The task is to find the strain along [010] under uniaxial stress that brings the volume per atom of Si5GeN8 (Pm) to 11.649 Å³, within 0.010 Å³. Each run is a GFN1-xTB calculation in tblite. Only the settings -1.5, 0, +1.5 and +3 % are open to us.

At +3 %, the first run yields 11.747 Å³.

So far the value is too high. We know that stretching a crystal usually gives it more volume. The search therefore moves to +1.5 %. The result is 11.655 Å³.

The target was 11.649 Å³. This result lies within the tolerance, so we stop after two runs.